**Density across crystals that contain oxygen: a search for a target value**

The target is a density of 6.4 g/cm³, with a tolerance of 0.2 g/cm³. We compute candidates from 11 crystals that contain oxygen one after the other, using MACE-MPA-0 in MACE 0.3.16.

For each candidate we already know the mean atomic mass, given below:

```
candidate,mean atomic mass (u)
Sr2CuWO6 (I4/m),51.9
PbZrO3 (R3m),69.3
CsCa4AsO3 (P-6m2),46.2
Pb2B2O5 (P-1),57.3
BaCaZr2O6 (Fm-3m),45.6
Na4SnO3 (Cc),32.3
ScBiO3 (R3c),60.4
Hf4Si2GeSnO16 (P-4m2),50.7
Ca2GeO4 (P6_3mc),31.0
AlFe2BiO6 (R3),44.4
Sc2AlBiO6 (R32),42.2
```

Earlier results indicate that, among crystals that contain oxygen, the density is mostly higher when the mean atomic mass is higher. We let this guide the search.

1. Candidate one is Na4SnO3, which yields 3.1 g/cm³.
2. Too low. Next comes Pb2B2O5, with a higher mean atomic mass of 57.3 u. We obtain 6.3 g/cm³.

This crystal matches the target of 6.4 g/cm³, and the search stops after two runs.